The question addressed here is which of 14 crystals of three elements reaches a maximum zone-centre phonon frequency without LO shift of 418.85 cm⁻¹, allowing a deviation of 30.00 cm⁻¹. Candidates were calculated singly with HSEsol in the unnamed plane-wave code.

Each candidate is listed below together with its known mean atomic mass.

| candidate | structure | mean atomic mass (u) |
|---|---|---|
| CdPbS2 | P4/mmm | 95.9 |
| PtRhSi | half-Heusler | 108.7 |
| MgCdS2 | P4/mmm | 50.2 |
| SrNiBr6 | R-3m | 78.2 |
| PtSiGe | half-Heusler | 98.6 |
| SrNiCl6 | R-3m | 44.9 |
| InNiSn | half-Heusler | 97.4 |
| InCuSn | half-Heusler | 99.0 |
| GaRh5P | P4/mmm | 87.9 |
| AlCuO2 | P6_3/mmc | 30.6 |
| PdPtSi | half-Heusler | 109.9 |
| ZrSiO4 | I4_1/amd | 30.6 |
| InAgO2 | R-3m | 63.7 |
| NiPd2Sn | P4/mmm | 97.6 |

The selection is guided by earlier results for crystals of three elements: in these, a higher mean atomic mass mostly goes with a lower maximum zone-centre phonon frequency without LO shift. Starting with AlCuO2, the result is 886.67 cm⁻¹. As the result exceeds the target, the search moves to a higher mean atomic mass. The next candidate, SrNiBr6 (78.2 u), yields 295.04 cm⁻¹. Linear estimate from the last two results: a mean atomic mass of about 68.2 u. The closest remaining candidate is InAgO2, at 63.7 u. It gives 637.94 cm⁻¹. No untried candidate has a mean atomic mass in the range from 63.7 u to 78.2 u, which is where the results so far and the guiding rule place the wanted crystal. The search therefore stops here. The nearest value obtained was 295.04 cm⁻¹, for SrNiBr6.